The in-plane stress of Al2AsP (R3m) depends on the biaxial strain in the (0001) plane. Using LDA in GPAW 26.7.0, we search for the setting that brings it to -2.38 GPa, within 0.40 GPa. Only the settings -2.4, -1.2, +1.2 and +2.4 % can be used in the calculations.

The first run, at -2.4 %, gives -4.60 GPa.

It is known that more stretching needs more tensile stress. With the present value too low, the search therefore continues with -1.2 %, and the result is -2.23 GPa.

This agrees with the target of -2.38 GPa within the tolerance, which concludes the search after two runs.